Among 9 films that contain gold, which one has a net spin moment per atom of 0.329 μB to within 0.070 μB? I find out by calculating candidates one by one with PBE, in VASP. From earlier calculations, the candidates have the mean nearest-neighbour distances shown here.

| candidate | crystal structure | film | mean nearest-neighbour distance (Å) |
|---|---|---|---|
| Fe2CoAu(110) | Pmmm | 6.5 Å | 2.444 |
| MnCo2Au(110) | Pmm2 | 4.3 Å | 2.419 |
| Fe2Au7(111) | – | 9 Å, Fe at the surface | 2.651 |
| CrAuS2(11-20) | R-3m | 5.3 Å | 2.309 |
| NiCuAuPt3(100) | – | 9 Å, Ni at the surface | 2.559 |
| Ti2Cu5Au3(110) | – | 10 Å, Ti at the surface | 2.665 |
| Zn2CoAu(110) | P4/mmm | 4.4 Å | 2.500 |
| Au7Mo2(111) | – | 9 Å, Mo at the surface | 2.724 |
| Ni2Au3(111) | – | 12 Å, Ni at the surface | 2.689 |

Among films that contain gold, a larger mean nearest-neighbour distance has mostly gone with a smaller net spin moment per atom in earlier results. I let this guide which candidate to try.

1. A first calculation, for Fe2Au7(111), gives a net spin moment per atom of 0.746 μB.
2. That is too high, so I turn to a crystal with a larger mean nearest-neighbour distance: Au7Mo2(111), whose mean nearest-neighbour distance is 2.724 Å. It gives 0.061 μB.
3. A straight line through the last two results puts the target at a mean nearest-neighbour distance of about 2.695 Å. Of the candidates left, Ni2Au3(111) comes nearest with 2.689 Å, and it gives 0.272 μB.

The search is complete after three runs, since this is the crystal sought.